# Searching crystals of space group P6_3/mmc for a given maximum zone-centre phonon frequency without LO shift

Among 11 crystals of space group P6_3/mmc, I looked for one with a maximum zone-centre phonon frequency without LO shift of 284.5 cm⁻¹ to within 9.0 cm⁻¹, running PET-MAD-S 1.6 in UPET on one candidate after the other.

For each candidate, the mean nearest-neighbour distance from earlier calculations is as follows.

```
candidate  mean nearest-neighbour distance (Å)
NaPd2                                     2.80
RbCl                                      3.24
NaCuAs                                    2.61
NaAuAs                                    2.76
LiCdCu2                                   2.52
NaAgAs                                    2.80
TaMo2N3                                   2.19
CaIn2P2                                   2.69
Li9Ge4                                    2.58
Pt2Si3                                    2.46
BaZrS3                                    2.74
```

In earlier results for crystals of space group P6_3/mmc, the mean nearest-neighbour distance and the maximum zone-centre phonon frequency without LO shift mostly move in opposite directions. A larger mean nearest-neighbour distance therefore points to a lower maximum zone-centre phonon frequency without LO shift, and that guides the choice. Starting with LiCdCu2, the calculated maximum zone-centre phonon frequency without LO shift is 415.9 cm⁻¹. The last result lies above the target. Going to a larger mean nearest-neighbour distance, the choice is NaPd2 with 2.80 Å, giving 283.3 cm⁻¹. With this result inside the tolerance, the search is complete after two runs.